In this example, the question is at which share of Al replaced by Ga the lattice parameter b of Al2O3 (C2/m) reaches 2.994 Å, within 0.007 Å. To answer it, we run calculations with PBE in VASP. Keep in mind that runs can only be done at the following settings: 0, 25, 50, 75 and 100 %.

Our first try is at 0 %, and it gives 2.941 Å.

With the first run at the end of the range and its value too low, the settings on one side are all that is left. The run with 50 % gives 2.992 Å.

We are now within the tolerance, which ends the search after two runs.